## Finding a crystal with a set band gap among crystals that contain zirconium

We searched 12 crystals that contain zirconium for a band gap of 1.680 eV within 0.100 eV, running AM05 in VASP on one candidate at a time. The structures had been relaxed beforehand with PBEsol.

The known mean atomic mass of all candidates is given below.

```
candidate   structure  mean atomic mass (u)
ZrS2         fluorite                  51.8
ZrFe2Ge2       I4/mmm                  69.6
BaSrZr2O6        Amm2                  50.3
ZrO2           P2_1/c                  41.1
BaSrZr2O6      P4/mmm                  50.3
Ba2ZrTiO6       Fm-3m                  51.0
KZr2BiO6       P4/mmm                  52.7
Zr2P            P-62m                  71.1
ZrFe2Sn2       I4/mmm                  88.1
ZrHfSn2O6      P4/mmm                  60.3
ZrO2             Pnma                  41.1
ZrNb2Pb3O9       P4mm                  69.5
```

The choice was guided by earlier results for crystals that contain zirconium: a higher mean atomic mass mostly went with a smaller band gap.

The band gap of ZrFe2Sn2, the first candidate, was 0.000 eV. Too low: the next choice was Zr2P, whose mean atomic mass was lower at 71.1 u. The result was 0.000 eV. This was too low, so the next candidate had a lower mean atomic mass: ZrHfSn2O6, at 60.3 u. It gave 1.746 eV. It met the target of 1.680 eV, so no further crystals were examined.